Task: find the strain along [0001] under uniaxial stress at which the band gap of Zn4CdSe4S (R3m) reaches 0.774 eV, within 0.008 eV. Calculations use PBE in VASP. Runs are possible at -1.5, -0.75, 0, +0.75 and +1.5 % only.

The first run is at 0 %. It gives 0.734 eV. That is too low. One run does not show which way to go, so a second run is made at −1.5 %. It gives 0.808 eV.

A straight line through the last two runs reaches the target at about −0.81 %. The nearest available setting is −0.75 %. It gives 0.772 eV. The target was 0.774 eV. This result is within the tolerance, so the search stops.